Adjusting biaxial strain in the (001) plane to reach a target density in ZrHfCl8 (P2)

To find the biaxial strain in the (001) plane at which ZrHfCl8 (P2) has a density of 3.32 g/cm³ within 0.01 g/cm³, runs at several settings are calculated with PBE+D3(BJ) in VASP. Calculations are available only at 0, +0.5, +1 and +1.5 %.

The calculation at +1.5 %, the first in the series, gives 3.27 g/cm³.

So far the value is too low. It is known that stretching a crystal usually lowers its density, and this points to +0.5 % as the next setting. The calculation there gives 3.32 g/cm³.

The result is within the tolerance, and with that the search is complete after two runs.